## A crystal with a given bulk modulus among crystals of space group R3

We search 11 crystals of space group R3 for a bulk modulus of 123.8 GPa, allowing 4.0 GPa. One candidate at a time is calculated with PET-OMat-S in UPET.

Table: mean nearest-neighbour distance for each candidate, taken from earlier calculations.

```
candidate   mean nearest-neighbour distance (Å)
CrPt3Si4                                   2.49
Hf3Nb3SnSb                                 2.80
ScTi2BiO6                                  2.05
Sc2AlBiO6                                  2.02
VMnCrAlO6                                  1.93
PtIr3Sn4                                   2.73
LuFeBi2O6                                  2.13
Fe4Si3Pb                                   2.35
ScAlFe2O6                                  1.96
Pt4Bi3Sb5                                  2.74
Nb2V3WC3                                   2.08
```

Earlier results hold a useful trend for crystals of space group R3. Their bulk moduli mostly fall as their mean nearest-neighbour distances rise, so a larger mean nearest-neighbour distance points to a lower bulk modulus, and this guides the choice.

1. We start with PtIr3Sn4 and obtain 140.6 GPa.
2. The result is too high. With a larger mean nearest-neighbour distance of 2.80 Å, Hf3Nb3SnSb is next and gives 126.6 GPa.

Its value matches the target of 123.8 GPa within the tolerance, so this is the crystal we were looking for.